Setting the change in volume per atom of TiTaMoC3 (P3m1): a search over pressure

The question is which pressure brings the change in volume per atom of TiTaMoC3 (P3m1) to -1.2 %, within 0.2 %. Calculations with PET-OMat-S in UPET 0.3.1 answer it. Runs are available only at 4, 8, 12 and 16 GPa.

The search begins at 12 GPa, with a result of -3.7 %. This is below the target. To find which way to go, a second run follows at 16 GPa. It gives -4.9 %. By a linear estimate the target lies at about 3.7 GPa. The next run is at the nearest available setting, 4 GPa: -1.3 %. This meets the target of -1.2 % within tolerance, so no further runs are needed.

The table gives every run in chronological order.

```
pressure (GPa)  change in volume (%)
12                              -3.7
16                              -4.9
4                               -1.3
```